We have 11 crystals of space group Cmmm and want the one with a volume per atom of 23.241 Å³, allowing 0.500 Å³. The volume per atom is calculated with SevenNet-l3i5 in SevenNet for one candidate at a time. Each candidate comes with a known mean atomic mass, shown in this table.

| candidate | mean atomic mass (u) |
|---|---|
| In4As3P | 89.4 |
| In4SbAs3 | 100.7 |
| Hf2SiGeO8 | 48.8 |
| InCuF4 | 42.4 |
| V3WO8 | 38.7 |
| CoNiF4 | 32.3 |
| Ba3Zr2HfO9 | 61.1 |
| Fe2Ni | 56.8 |
| RbBaFe4As4 | 74.6 |
| BaCaZr2O6 | 45.6 |
| Sr4TiRuO8 | 44.8 |

We pick candidates with one trend in mind. In earlier results for crystals of space group Cmmm, a higher mean atomic mass mostly came with a larger volume per atom.

The first candidate is Hf2SiGeO8, and its volume per atom comes out as 10.757 Å³.

The value is too low, so we choose In4SbAs3, which has a higher mean atomic mass of 100.7 u. The calculation gives 25.070 Å³.

Fitting a straight line through the last two results, the target lies near a mean atomic mass of 94.1 u. So we try In4As3P, with a mean atomic mass of 89.4 u, and obtain 23.223 Å³.

The result is within the tolerance, and this crystal is the one the search was after.